# Search over number of layers for a target minimum direct gap of BN (Fmm2)

We search for the number of layers that brings the minimum direct gap of BN (Fmm2) to 3.78 eV ± 0.01 eV, using non-SCC DFTB+LJ in DFTB+. Before these calculations, the structures were relaxed with rev-vdW-DF2. Only 1, 2, 3 and 4 layers can be used as settings for the runs.

A first calculation at 2 layers returns 3.84 eV. This is too high, and one run does not show which way to go. A second run at 4 layers gives 3.78 eV. That matches the target of 3.78 eV within the tolerance, and the search stops here.